To find a crystal among 15 films that contain caesium whose ionisation energy equals 6.80 eV within 0.20 eV, we calculated the ionisation energy candidate by candidate using HSE06@PBE in GPAW. The crystal structures used in these calculations had been relaxed beforehand with PBEsol.

The table below lists the band gap of each candidate, as known from earlier calculations.

```
candidate        crystal structure    film  band gap (eV)
CsRbO2(100)                   Imm2   6.3 Å           2.15
CsCl(001)                rock salt   3.4 Å           5.61
CsSrBr3(100)                  Pnma   8.4 Å           5.36
CsPbBr3(010)                  Pnma   4.5 Å           4.70
CsKBr2(11-20)                P-3m1   4.7 Å           5.45
Cs2ZrI6(111)                 Fm-3m  13.3 Å           3.08
CsRbSe(100)                 P4/nmm   5.7 Å           2.32
CsPbI3(010)                   Pnma   4.8 Å           3.87
Cs2SnI4Br2(110)               Imm2   6.6 Å           1.59
CsTlICl(110)                  P4mm  10.2 Å           3.41
CsSrCl3(110)                  Cmcm   4.1 Å           5.46
Cs2SiF6(110)                 Fm-3m  12.5 Å           8.59
Cs2HfS3(010)                P2_1/m   7.7 Å           3.62
Cs2RbI3(110)                I4/mmm  15.1 Å           4.84
CsLuS2(11-20)             P6_3/mmc   5.9 Å           2.94
```

The choice of candidates was guided by earlier results for films that contain caesium, in which a larger band gap mostly goes together with a higher ionisation energy.

We began with Cs2SnI4Br2(110), for which the calculation yields 6.30 eV. This is below the target, so we turned to a crystal with a larger band gap, namely CsRbO2(100) (2.15 eV), which gives 3.24 eV. Unexpectedly in light of the rule of thumb, CsRbO2(100) brings the value further from the target, implying that more than the band gap is involved. We then continued the search. As the value lies below the target, the search continued with CsCl(001), which has a larger band gap of 5.61 eV and gives 6.66 eV. The crystal thus meets the target of 6.80 eV within the tolerance and is the one the search was aimed at.